Which of 10 crystals that contain tungsten reaches a mean nearest-neighbour distance of 2.563 Å, within 0.007 Å? We answer this with PBE+D3(BJ) in VASP, calculating one candidate at a time.

The following table gives the known mean atomic mass for all candidates.

| candidate | mean atomic mass (u) |
|---|---|
| W3SnTe2Se6 (Pm) | 116.60 |
| ReW2MoS8 (Pm) | 75.53 |
| NbWTeS3 (Pm) | 83.42 |
| WMoTeSe3 (P2/m) | 107.38 |
| NbW3Se5S3 (Pm) | 94.62 |
| VWMo2S8 (P3m1) | 56.93 |
| WMoTeSe3 (Pmn2_1) | 107.38 |
| WMo3S8 (P6_3/mmc) | 60.68 |
| WSnS4 (P2_1/m) | 71.80 |
| Ti2W2SeS7 (Pm) | 63.90 |

Earlier results for crystals that contain tungsten show that those with a higher mean atomic mass mostly have a larger mean nearest-neighbour distance. This guides the choice among the candidates.

NbW3Se5S3 comes first and gives a mean nearest-neighbour distance of 2.464 Å.

To raise the value, the next candidate is W3SnTe2Se6, with a higher mean atomic mass of 116.60 u. It gives 2.588 Å.

Too high, so we choose WMoTeSe3 (P2/m), whose mean atomic mass is lower at 107.38 u. Its result is 2.561 Å.

The result falls within the tolerance of the target, so this crystal is the one sought, found after three runs.